In this protocol the biaxial strain in the (001) plane is varied until the density of Ga5In2N7 (I-4m2), calculated with PBEsol in VASP 6.6.1, matches 6.486 g/cm³ within 0.009 g/cm³. Within the present set of calculations, the setting can take only the values -1.6, -0.8, 0, +0.8 and +1.6 %, and values in between are not accessible.

A first calculation at 0 % gives a value of 6.444 g/cm³. As the current result is too low and stretching a crystal usually lowers its density, the search continues on the side this indicates, with -1.6 %. That run gives 6.539 g/cm³.

The linear estimate from the last two runs places the target at roughly -0.71 %, so the next run is made at -0.8 %, the nearest setting available. It gives 6.490 g/cm³. This lies within the tolerance around the target of 6.486 g/cm³, so the search ends here after three runs.